There are 15 crystals that contain carbon to choose from, and the target is a mean nearest-neighbour distance of 2.0619 Å, within 0.0300 Å. Each candidate gets its own TPSS calculation in VASP.

Known values of mean atomic mass for all candidates are collected below.

| candidate | structure | mean atomic mass (u) |
|---|---|---|
| Ti4CN3 | Pm-3m | 31 |
| Ti2Nb2CN3 | Cmmm | 42 |
| HfTaC2 | R-3m | 96 |
| Ge3C | Imm2 | 57 |
| Hf3TaC4 | Pm-3m | 96 |
| VWC | P3m1 | 82 |
| GeSiC2 | Pmm2 | 31 |
| SnC | R3m | 65 |
| ZrVCN | R3m | 42 |
| NbVC | P3m1 | 52 |
| Zr2CN | P-3m1 | 52 |
| GeC7 | Cm | 20 |
| SiC | zinc blende | 20 |
| SiC3 | R3m | 16 |
| TiSiC2 | P3m1 | 25 |

Earlier results for crystals that contain carbon show that those with a higher mean atomic mass mostly have a larger mean nearest-neighbour distance as well, which helps guide the choice.

A calculation for GeSiC2 opens the search and yields 1.7856 Å.

To bring the value up, a crystal with a higher mean atomic mass is chosen: Ge3C, at 57 u. It gives 2.0456 Å.

This crystal fits, and the search ends here.